## Finding the share of In replaced by Al that gives InSe (C2/m) its wanted density

At which share of In replaced by Al does the density of InSe (C2/m) reach 5.55 g/cm³, within 0.10 g/cm³? Calculations with r2SCAN+D4 in the unnamed code answer this. The available runs use 0, 25, 50, 75 and 100 %, and nothing lies in between.

Starting at 100 %, we find 3.30 g/cm³. The search starts at the end of the available range, but the value there is too low. As a result, every remaining candidate lies on one side, and 50 % comes next. It yields 4.62 g/cm³. A straight line through the last two runs reaches the target at about 15 %. The nearest available setting is 25 %, and it gives 5.29 g/cm³. The last step goes the right way but not far enough, so we move on to 0 %. It gives 5.92 g/cm³. Since 5.55 g/cm³ falls between the results of the adjacent settings 0 % and 25 %, and both lie outside the tolerance, no setting succeeds. The nearest is 25 % with 5.29 g/cm³. A linear estimate puts the target at roughly 15 %.